**Finding a crystal with a chosen band gap among crystals of space group I-42d**

The task is to find, among 14 crystals of space group I-42d, a crystal with a band gap of 2.9 eV, to within 0.1 eV. Each candidate is calculated separately with HSE06 in VASP. The formation energy of each candidate has been calculated before. These results are collected below.

```
candidate	formation energy (eV/atom)
MgGeAs2	-0.36
Ga2GeSe	-0.35
Al2GeSe	-0.43
ScAgS2	-1.28
NaGaSe2	-0.99
HgZnTe2	-0.44
ZnBeS2	-1.04
MgSiSb2	-0.11
TlAgS2	-0.21
Cd2SeS	-0.75
ScCuSe2	-1.19
MgZnTe2	-0.81
ZnSiP2	-0.38
CaPbP2	-0.31
```

In earlier results for crystals of space group I-42d, crystals with a higher formation energy mostly show a smaller band gap. The choice of candidate follows this trend.

The first candidate is MgGeAs2, which gives 1.5 eV.

That is too low, so next we pick a crystal with a lower formation energy: NaGaSe2, at -0.99 eV/atom. It gives 2.8 eV.

This crystal meets the target of 2.9 eV. The search took two runs.